A worked search: bulk modulus across crystals of space group Cm

In this example we search 12 crystals of space group Cm for one with a bulk modulus of 105.8 GPa, within 7.0 GPa. Each candidate's bulk modulus is calculated in turn with PET-MAD-S 1.6 in UPET.

Earlier calculations give the mean nearest-neighbour distance for every candidate, as shown here.

```
candidate      mean nearest-neighbour distance (Å)
Al2GaSb2P                                     2.48
TiRuCN                                        2.02
NaLi2Sc3N3Cl3                                 2.29
Ga5SbAs4                                      2.47
Ta2V3CN4                                      2.09
ZrWN                                          2.12
Ga5SbAs2P2                                    2.41
Al5In2AsP6                                    2.40
In4B2As3P3                                    2.22
Y2ScInN4                                      2.32
Si4SnC5                                       1.91
MgIn2As                                       2.76
```

Among crystals of space group Cm, a larger mean nearest-neighbour distance has mostly gone with a lower bulk modulus in earlier results, and this helps us decide what to try next. First, Ta2V3CN4: the calculation gives 298.5 GPa. Too high. Following the rule of thumb, we move to a larger mean nearest-neighbour distance and try Al2GaSb2P (2.48 Å), which gives 58.8 GPa. The last two results define a straight line that reaches the target at a mean nearest-neighbour distance of about 2.40 Å. Al5In2AsP6, with 2.40 Å, is the closest of the remaining crystals, and it gives 72.6 GPa. A straight line through the last two results puts the target at a mean nearest-neighbour distance of about 2.21 Å. Of the crystals left, In4B2As3P3 comes nearest, with 2.22 Å, and it gives 77.0 GPa. That is too low, so we pick a crystal with a smaller mean nearest-neighbour distance: ZrWN, whose mean nearest-neighbour distance is 2.12 Å. It gives 241.7 GPa. Let us take stock after five runs. The results and the rule we followed both point to mean nearest-neighbour distance between 2.12 Å and 2.22 Å for the crystal we are looking for. Unfortunately, no untried candidate lies in that window, and so we stop. For the record, In4B2As3P3 came closest, with 77.0 GPa.